I sought the biaxial strain in the (11-20) plane at which the band gap of Sr6Li2SbAsO12 (R-3) comes to 3.031 eV with a tolerance of 0.010 eV, running PW91 calculations in SIESTA at several settings. Before these calculations, I relaxed the structures with a different method, r2SCAN. The available data are limited to the settings -1.6, -0.8, 0, +0.8 and +1.6 %.

I started the search at 0 %, where the value comes out as 3.137 eV.

As the value is too high and its dependence on the setting is not yet known, I made a second run at −1.6 %. It gives 3.248 eV.

On a linear estimate from the last two runs, the target lies at about +1.53 %. The next run was therefore at +1.6 %, which is as close as the settings allow, and it gives 2.997 eV.

A straight line through the last two runs reaches the target at about +1.17 %. The nearest available setting is +0.8 %, and there I obtain 3.067 eV.

Between +0.8 % and +1.6 %, which are adjacent among the available settings, the result passes through 3.031 eV, but neither setting gives a value within the tolerance. I therefore report +1.6 % as the closest, with 2.997 eV. Linear interpolation places the target at about +1.21 %.

Every run mentioned above is listed in the next table, in the sequence in which I carried them out.

| strain (%) | band gap (eV) |
|---|---|
| 0 | 3.137 |
| −1.6 | 3.248 |
| 1.6 | 2.997 |
| 0.8 | 3.067 |